Problem: at which pressure does the density of CuAu (P4/mmm) reach 15.15 g/cm³, within 0.05 g/cm³? We answer this with calculations using r2SCAN in VASP 6.6.1. The allowed settings are 0, 3, 6, 9 and 12 GPa, and no others.

Step 1: run at 0 GPa. The value is 14.86 g/cm³. We have a value that is too low. It is known that pressure raises the density. That points the search toward 3 GPa. With 3 GPa we obtain 15.13 g/cm³. This is within the tolerance. The search ends here.